# Crystals of space group P3m1 that contain bromine: a search on volume per atom

Target: a volume per atom of 11.61 Å³, within 0.50 Å³. The candidates are 11 crystals of space group P3m1 that contain bromine. We run PBEsol calculations in VASP 6.6.1, one crystal after another.

We list the mean atomic mass of each candidate, which is already known.

```
candidate      mean atomic mass (u)
Ag2BrCl                       82.77
Cs3BiSbBr9                   103.47
Au2BrCl                      127.32
Cu2BrCl                       60.61
Li3Ag3H5Br                    35.78
Zn2PBr                        60.41
Cu2AsBr                       70.48
Ni2BrN                        52.82
Zn2Hg2As2BrCl                 99.64
Zn2AsBr                       71.40
LiAg2BrCl2                    62.25
```

We pick candidates using earlier results for crystals of space group P3m1 that contain bromine. In that group, mean atomic masses and volumes per atom mostly rise together. The first candidate is Ag2BrCl. Its volume per atom comes out as 27.11 Å³. This is too high. So we pick a crystal with a lower mean atomic mass: Li3Ag3H5Br, at 35.78 u. It gives 11.36 Å³. This crystal matches the target within the tolerance. The search is done.